The task is to find, among 13 crystals of space group I4/mmm, one with a maximum zone-centre phonon frequency without LO shift of 741.31 cm⁻¹ ± 20.00 cm⁻¹. Candidates are calculated one after another with MACE-MPA-0 in MACE. The mean atomic mass of each candidate is already known and is listed below.

```
candidate    mean atomic mass (u)
Li2Nb2CdO7                  35.34
CsMn2B2                     52.88
Zr3Hf2Se10                  94.69
ZrV2Si2                     49.86
BaBe2Sb2                    79.77
NiAuSn                     124.79
V7Cu                        52.52
Sr2Zr2Ni3O8                 44.12
NbAl3                       43.46
AlRh2                       77.60
Hf2Au                      184.65
ZrTa2N3                     82.52
Hf2VN3                      74.99
```

Among crystals of space group I4/mmm, a higher mean atomic mass has mostly gone together with a lower maximum zone-centre phonon frequency without LO shift in earlier results. The search uses this as a guide.

BaBe2Sb2 is calculated first, and its maximum zone-centre phonon frequency without LO shift is 438.83 cm⁻¹.

Since the value is too low, the next crystal should have a lower mean atomic mass. The choice is Li2Nb2CdO7, at 35.34 u, and it yields 745.93 cm⁻¹.

This value satisfies the tolerance, and the search among the crystals stops with this one.